# A search over pressure for a target lattice parameter c in TaNbP2 (Cm)

For TaNbP2 (Cm), we look for the pressure that gives a lattice parameter c of 6.560 Å, accepting a deviation of 0.006 Å. The runs are done with UPET 0.3.1 at the PET-MAD-S 1.6 level. No settings other than 0, 3, 6 and 12 GPa can be used for a run.

The starting point is 6 GPa, with a result of 6.612 Å. Known from physics: pressure usually shortens the lattice parameters. With the current value too high, the search moves to 12 GPa and obtains 6.559 Å. Since this value is within the tolerance, we stop here, after two runs. For reference, interpolation between the runs gives about 11.89 GPa for exactly 6.560 Å.